The change in volume per atom of gold-doped crystals and the choice of a crystal

Which of 11 gold-doped crystals reaches a change in volume per atom of 0.9 %, within 0.1 %, is settled by calculation. With EAM in LAMMPS 22 Jul 2025, the candidates are treated one at a time. We begin from the distance to the site's neighbours of the candidates, available from earlier calculations and listed below.

| candidate | crystal structure | defect | mean distance to neighbours (Å) |
|---|---|---|---|
| PtMo3 | Pm-3n | Au-doped, cell of 32 atoms | 2.8329 |
| Fe3Ni4Pd3Pt2 | P2/m | Au-doped, cell of 24 atoms | 2.6389 |
| Al4Ag3 | I4/mmm | Au-doped, cell of 35 atoms | 2.8725 |
| Fe3Ni13 | P-6m2 | Au-doped, cell of 48 atoms | 2.5520 |
| MgAg | P4/mmm | Au-doped, +1.5% biaxial strain in the (001) plane, cell of 32 atoms | 3.1295 |
| Cu4Pd | C2/m | Au-doped, cell of 30 atoms | 2.6210 |
| NiPt | P4/mmm | Au-doped, cell of 32 atoms | 2.6374 |
| Mg | fcc | Au-doped, cell of 27 atoms | 3.1300 |
| WMo7 | Im-3m | Au-doped, cell of 32 atoms | 2.7374 |
| Al5Cu | P-3m1 | Au-doped, cell of 24 atoms | 2.7972 |
| AlPtMo6 | Pm-3 | Au-doped, cell of 32 atoms | 2.8433 |

Within gold-doped crystals, earlier results show a larger distance to the site's neighbours mostly paired with a smaller change in volume per atom, and this is what guides the choice here.

First we calculate Au-doped Cu4Pd, which gives 0.5 %. The result lies below the target. We therefore turn to a crystal with a smaller distance to the site's neighbours, namely Au-doped Fe3Ni13 (2.5520 Å), and obtain 1.0 %. Since the result is within the tolerance, the search has found its crystal.